To find the biaxial strain in the (11-20) plane that brings the mean nearest-neighbour distance of CoCuSbP (P3m1) to 2.3774 Å (tolerance 0.0004 Å), we ran a series of PBE calculations in VASP 6.6.1. Only the settings -1, 0, +1 and +2 % are accessible in the present set of runs.

A first calculation at 0 % results in 2.3761 Å.

At this stage the result was too low. It is known that stretching a crystal usually moves its atoms apart, so +1 % was chosen next, giving 2.3772 Å.

No further settings were tried, as this value falls within the tolerance. The search thus required two runs.